The question here is which of the 10 tellurium-doped crystals that contain selenium comes to a change in volume per atom of 1.90 %, to within 0.07 %. Calculations are done one candidate at a time, with LDA in CP2K 2026.2. For each candidate, the distance to the site's neighbours is already known from earlier calculations and is given here.

```
candidate,crystal structure,defect,mean distance to neighbours (Å)
TiSnSeS3,P3m1,"Te-doped, cell of 24 atoms",2.776
In3AgP2Se2,P-4m2,"Te-doped, cell of 32 atoms",2.838
ZnCdSeS,R3m,"Te-doped, cell of 28 atoms",2.631
Cd6SeS5,Cm,"Te-doped, cell of 24 atoms",2.735
Bi4Se3,R-3m,"Te-doped, cell of 28 atoms",3.031
MoSeS,C2/m,"Te-doped, cell of 24 atoms",2.685
GaIn3Se2S2,P3m1,"Te-doped, cell of 32 atoms",2.753
Ti2Se3S,P3m1,"Te-doped, cell of 24 atoms",2.722
Bi2Se,P-3m1,"Te-doped, cell of 36 atoms",3.197
BiSeI,Pnma,"Te-doped, cell of 24 atoms",3.104
```

For tellurium-doped crystals that contain selenium, earlier results link a larger distance to the site's neighbours to a smaller change in volume per atom in most cases, so candidates were chosen with this in mind.

A first calculation for Te-doped Bi2Se returns 1.03 %. As the result falls short of the target, the next candidate has a smaller distance to the site's neighbours. Te-doped Bi4Se3 (3.031 Å) yields 1.31 %. Draw a straight line through the last two results. It reaches the target near a distance to the site's neighbours of 2.681 Å. The closest remaining candidate is Te-doped MoSeS (2.685 Å), and it gives 3.09 %. The value is above the target, so Te-doped In3AgP2Se2 is chosen for its larger distance to the site's neighbours of 2.838 Å. Its result is 2.85 %. The search was closed at this point. Its rule, together with the values found so far, narrows the distance to the site's neighbours of the crystal sought to between 2.838 Å and 3.031 Å. None of the candidates still untried lies within that range, and the closest result remains Te-doped Bi4Se3's, at 1.31 %.